# A search among crystals of four elements for a specified volume per atom

Among 9 crystals of four elements, a crystal with a volume per atom of 9.1 Å³, within 0.6 Å³, is sought. The candidates are calculated individually with PBEsol in VASP 6.6.1.

The mean atomic mass of each candidate is already known and is listed below.

| candidate | structure | mean atomic mass (u) |
|---|---|---|
| Be2Pb2As3P | R3m | 86.02 |
| HfNb2V2N5 | R3m | 53.62 |
| Al3InSb3As | Cm | 79.50 |
| PdPtTeSe | Pmm2 | 127.02 |
| CdPb3Se2S2 | I4/mmm | 119.51 |
| Fe7CoNi5Pd | P4mm | 60.70 |
| KLiSnN2 | P-4m2 | 38.55 |
| Al2BAsN4 | Pm | 24.47 |
| Lu2TaNbO8 | C2 | 62.65 |

The selection is guided by a trend seen in earlier results for crystals of four elements: those with a higher mean atomic mass tend to have a larger volume per atom. The search starts with Al3InSb3As, and the result is 28.8 Å³. Being too high, the last result points to a lower mean atomic mass. Al2BAsN4, with 24.47 u, is calculated next and gives 9.5 Å³. Since the value is sufficiently close to the target of 9.1 Å³, this is the crystal that was being looked for. The search required two runs.